Which biaxial strain in the (110) plane gives RbLaTa2O7 (P4/mmm) the wanted mean nearest-neighbour distance

The aim is the biaxial strain in the (110) plane at which the mean nearest-neighbour distance of RbLaTa2O7 (P4/mmm) comes to 2.1192 Å, within 0.0006 Å. The runs use PBEsol in VASP 6.6.1. Only the settings 0, +1, +2 and +3 % can be computed.

The search starts at 0 %, which gives 2.1073 Å. So far the result is too low. Because stretching a crystal usually moves its atoms apart, the search moves to +2 %. The result there is 2.1150 Å. The linear estimate from the last two runs is about +3.1 %. The closest setting available is +3 %, which gives 2.1190 Å. The result lies close enough to 2.1192 Å, within the tolerance, and the search is complete.